Searching crystals that contain germanium for a target minimum direct gap

Which of 12 crystals that contain germanium has a minimum direct gap of 1.93 eV, within 0.10 eV? The minimum direct gap is calculated for one candidate at a time with LDA in CP2K. The crystal structures used here were relaxed beforehand with PBEsol.

The following table gives the mean atomic mass of every candidate, which is known in advance.

```
candidate   structure  mean atomic mass (u)
Si11Ge           P3m1                    32
MgZnGeSnO6         R3                    38
SiGeO4           P2_1                    27
MgCdGeSnO6         R3                    42
Ge2SiN4        P2_1/m                    33
ZnGeN2         P2_1/c                    42
Ge2SnTe2Se         P1                   100
CrAg6GeS8          Pm                    64
GeSn4Te4Se        R3m                   114
SiGe5Sn3C9       P31m                    48
Ge2PbTe2Se         P1                   114
Si7Ge           P-43m                    34
```

Among crystals that contain germanium, a higher mean atomic mass has mostly gone with a smaller minimum direct gap in earlier results. This trend guides the choice of candidates.

The search begins with Ge2SiN4, which gives 3.15 eV.

Since the value is too high, a candidate with a higher mean atomic mass is chosen next. This is CrAg6GeS8, whose mean atomic mass is 64 u, and its result is 0.54 eV.

The last two results, joined by a straight line, meet the target at a mean atomic mass of about 47 u. Of the remaining crystals, SiGe5Sn3C9 (48 u) is closest. It gives 1.94 eV.

The search is complete after three runs, because this crystal matches the target within the tolerance.